At what pressure does BaSn2PbO6 (P4/mmm) reach a lattice parameter a of 3.9977 Å, within 0.0050 Å? I addressed this with a series of PBEsol calculations in Quantum ESPRESSO. Calculations can be carried out only at the following settings: 0, 5, 10 and 15 GPa.

The initial calculation at 10 GPa resulted in 4.0271 Å.

It is known that pressure usually shortens the lattice parameters. As my value so far was too high, I moved to 15 GPa, where the calculation gave 3.9960 Å.

The result agrees with the target within the tolerance, and the search was complete after two runs.

Interpolating between the runs, exactly 3.9977 Å would be reached at about 14.73 GPa.